PBEsol calculations in Quantum ESPRESSO, one candidate at a time, are used to find which of 12 crystals that contain germanium has a Debye temperature of 709.84 K to within 20.00 K.

Earlier calculations give the mean nearest-neighbour distance of each candidate:

| candidate | structure | mean nearest-neighbour distance (Å) |
|---|---|---|
| Ni3Ge | Cu3Au type | 2.49 |
| MgGeAs2 | I-42d | 2.48 |
| SiGe2SnO8 | P2/m | 1.86 |
| HfSi4GeN8 | F-43m | 1.90 |
| GeC | zinc blende | 1.98 |
| Li4Al4Si3Ge | P-43m | 2.55 |
| SiGe3 | P-4m2 | 2.42 |
| Sr3GeSe4 | Pm-3m | 3.04 |
| GeSn | zinc blende | 2.65 |
| ZnGeP2 | I-42d | 2.33 |
| LaAlGe | I4_1md | 2.73 |
| Mg4SiGe | P4/mmm | 2.74 |

For crystals that contain germanium, earlier results link mean nearest-neighbour distance and Debye temperature: where the mean nearest-neighbour distance is larger, the Debye temperature is mostly lower. This sets the order of the search.

Sr3GeSe4 is calculated first and gives 263.99 K. Too low, so a crystal with a smaller mean nearest-neighbour distance is next: GeC (mean nearest-neighbour distance 1.98 Å). It gives 728.26 K. That is within the tolerance around the target of 709.84 K, so this crystal is the answer. The search took two runs.